# Protocol: finding a chosen volume per atom within a set of crystals that contain platinum

Out of 12 crystals that contain platinum we seek one whose volume per atom is 14.18 Å³ to within 0.40 Å³, computing the volume per atom for one candidate at a time with PBE in VASP.

The following table lists the candidates with their mean atomic mass, which is known beforehand.

<table>
<tr><th>candidate</th><th>structure</th><th>mean atomic mass (u)</th></tr>
<tr><td>Ni2Pt4Ge3</td><td>Amm2</td><td>124.0</td></tr>
<tr><td>Ni3PtPb4</td><td>R3m</td><td>150.0</td></tr>
<tr><td>Fe2PdPt</td><td>Cmcm</td><td>103.3</td></tr>
<tr><td>Sr2FePtO6</td><td>P4/mmm</td><td>52.2</td></tr>
<tr><td>Ho2NiPt7Si</td><td>Amm2</td><td>162.0</td></tr>
<tr><td>CoPtTe2</td><td>P-3m1</td><td>127.3</td></tr>
<tr><td>PtOsO4</td><td>Cmmm</td><td>74.9</td></tr>
<tr><td>Pt2Mo</td><td>Immm</td><td>162.0</td></tr>
<tr><td>InAuPtSn</td><td>P3m1</td><td>156.4</td></tr>
<tr><td>CuPt7</td><td>Fm-3m</td><td>178.6</td></tr>
<tr><td>Fe2Ni3Pt3</td><td>C2/m</td><td>109.1</td></tr>
<tr><td>Lu3In2Pt3Sn</td><td>Amm2</td><td>162.1</td></tr>
</table>

Earlier results for crystals that contain platinum show that those with a higher mean atomic mass mostly have a larger volume per atom. This guides the choice of the next candidate.

The first run is for Pt2Mo and gives 15.38 Å³.

The result lies above the target, which points to a lower mean atomic mass. The next candidate is Ni3PtPb4, with 150.0 u, and it gives 19.90 Å³.

The rule of thumb fails for Ni3PtPb4, whose result moved away from the target. The mean atomic mass is not all that counts, and further candidates are tried. Because the last result exceeds the target, PtOsO4 is taken next for its lower mean atomic mass of 74.9 u. Its result is 11.21 Å³.

The straight line through the two latest results reaches the target at a mean atomic mass near 100.6 u, so Fe2PdPt, at 103.3 u the nearest remaining choice, is calculated next. It gives 13.92 Å³.

This crystal is the one that was looked for, so the search ends here.